**Biaxial strain in the (001) plane as a means of setting the density of In3SbAsP (Cm)**

At which biaxial strain in the (001) plane does the density of In3SbAsP (Cm) attain 5.384 g/cm³, within a tolerance of 0.010 g/cm³? This question is addressed by PBE calculations in VASP. The available runs are restricted to settings of -3.6, -2.4, -1.2 and 0 %.

The search starts at 0 % and returns 5.169 g/cm³.

The value obtained so far is too low. Since stretching a crystal usually lowers its density, the next run used -1.2 %, which gave 5.240 g/cm³.

A straight line through the last two runs reaches the target at approximately -3.6 %. The nearest available setting, -3.6 %, gives 5.388 g/cm³.

The value thus meets the target of 5.384 g/cm³ within the stated tolerance, and the search ends here after three runs.